# Search over biaxial strain in the (001) plane for a target strain normal to the plane of Si11Sn (C222)

Goal: the biaxial strain in the (001) plane at which the strain normal to the plane of Si11Sn (C222) reaches 0.33 %, within 0.07 %. Calculations use GFN1-xTB in tblite. The choice is limited to -1.5, -0.75, +0.75 and +1.5 %. Runs at other settings are not possible.

First setting +0.75 %. The value comes out as −0.34 %.

Current value: too low. Since a crystal that is stretched in a plane usually gets thinner across it, the search moves toward −1.5 %. The run at −1.5 % gives 0.76 %.

By a straight line through the last two results, the target lies near −0.62 %. −0.75 % is the closest setting available. It yields 0.37 %.

This is within the tolerance. The search ends here.